Calculations with PET-OMat-S in UPET, one candidate at a time, are used to find which of 15 crystals that contain tungsten has a density of 6.6 g/cm³, allowing 0.4 g/cm³. Each candidate comes with a known mean atomic mass, collected in the table below.

| candidate | mean atomic mass (u) |
|---|---|
| Ta2WMo3 (P4/mmm) | 139 |
| TiW3N2 (Imm2) | 105 |
| W3Mo2N5 (Cm) | 81 |
| Ni2WSb (Heusler) | 106 |
| NbWCN (P4/mmm) | 76 |
| TiWO5 (Amm2) | 45 |
| TaAg4W3 (Im-3m) | 145 |
| FeW (Cmmm) | 120 |
| MnW (CsCl type) | 119 |
| W4Mo (R-3m) | 166 |
| TiWSi2O8 (Pmm2) | 35 |
| WSO6 (P4/mmm) | 39 |
| W3SeO12 (P4) | 51 |
| TaWN2 (P-6m2) | 98 |
| Co4CuIrWMo (Pm) | 96 |

In earlier calculations on crystals that contain tungsten, a higher mean atomic mass has mostly been accompanied by a higher density, which gives the search a sensible direction. The calculation begins with Ni2WSb and returns 12.1 g/cm³. Being too high, the result points towards a lower mean atomic mass, so W3SeO12 is tried next. Its mean atomic mass is 51 u, and it yields 6.5 g/cm³. That is within the tolerance, so this crystal is the one the search was looking for, found after two runs.